**Searching crystals that contain scandium for a chosen Young's modulus**

The task: find, among 9 crystals that contain scandium, a crystal whose Young's modulus comes within 7.0 GPa of 229.3 GPa. MACE 0.3.16 computes one candidate after the other with MACE-MPA-0+D3(BJ).

Earlier work has calculated the volume per atom for all candidates. The table lists them.

```
candidate          volume per atom (Å³)
YScN2 (C2)                         12.9
Sc3TaO7 (Cmmm)                     11.8
Ca2ScNbO6 (Pmm2)                   13.5
ScAl2GaO6 (R3)                      9.6
ScTaO4 (Cmmm)                      12.0
Y2Sc3GaN6 (Cm)                     12.1
BaSc2TiO6 (Imm2)                   12.9
ScAlSe3 (P3m1)                     24.1
ScInCu2O4 (P-31m)                  13.5
```

For crystals that contain scandium, earlier results link the two properties in opposite directions: where the volume per atom is larger, the Young's modulus is mostly lower. That pattern steers the search. We begin with ScAl2GaO6, which gives 266.9 GPa. Too high. We turn to Sc3TaO7, whose volume per atom is larger at 11.8 Å³, and obtain 235.8 GPa. With that, the search finds its crystal and ends.